The task is to find, among 12 crystals of space group P2_1/m, one whose effective electron mass equals 0.44 mₑ within 0.06 mₑ. Calculations with rev-vdW-DF2 in VASP 6.6.1 are done one candidate at a time.

The table below gives the minimum direct gap of each candidate, taken from earlier calculations.

```json
[
  {"candidate": "WMoO6", "minimum direct gap (eV)": 1.97},
  {"candidate": "Sn2Se3S", "minimum direct gap (eV)": 0.61},
  {"candidate": "PdSeO3", "minimum direct gap (eV)": 1.32},
  {"candidate": "HfS3", "minimum direct gap (eV)": 1.16},
  {"candidate": "Ge3SO6", "minimum direct gap (eV)": 3.30},
  {"candidate": "Sn3SO6", "minimum direct gap (eV)": 2.39},
  {"candidate": "Pb3SeO6", "minimum direct gap (eV)": 2.24},
  {"candidate": "AgCNO", "minimum direct gap (eV)": 3.23},
  {"candidate": "Tl4O3", "minimum direct gap (eV)": 0.91},
  {"candidate": "Ca3SO6", "minimum direct gap (eV)": 3.50},
  {"candidate": "Ge4Te2SeS", "minimum direct gap (eV)": 0.53},
  {"candidate": "ZnSnO2", "minimum direct gap (eV)": 1.47}
]
```

Earlier results for crystals of space group P2_1/m show a pattern. Those with a larger minimum direct gap mostly have a larger effective electron mass. This guides the choice of candidates.

The search starts with Sn3SO6, which gives 0.90 mₑ. The value is too high. A smaller minimum direct gap is called for, so ZnSnO2 comes next (1.47 eV). The result is 0.43 mₑ. With this result the target is met. The search ends here.